Using PET-OMat-S in UPET, we look for the biaxial strain in the (001) plane that gives ZrTiV2Co4Si4 (Pm) a mean nearest-neighbour distance of 2.3540 Å, within 0.0020 Å. For this question the available settings are -2, -1, 0, +1 and +2 %, and the answer must be drawn from among them.

Starting at 0 %, we find 2.3725 Å. The value so far is too high. Since stretching a crystal usually moves its atoms apart, the next setting lies on the side that corrects this, and it is −1 %. It gives 2.3635 Å. By a linear estimate from the two latest runs the target lies at about −2.1 %, so the next run is made at −2 %, the nearest setting available. It gives 2.3550 Å. That is within the tolerance, and the search stops here.

All runs discussed so far are collected in the following table, in the order in which they were carried out.

```
strain (%)  mean nearest-neighbour distance (Å)
0                                        2.3725
−1                                       2.3635
−2                                       2.3550
```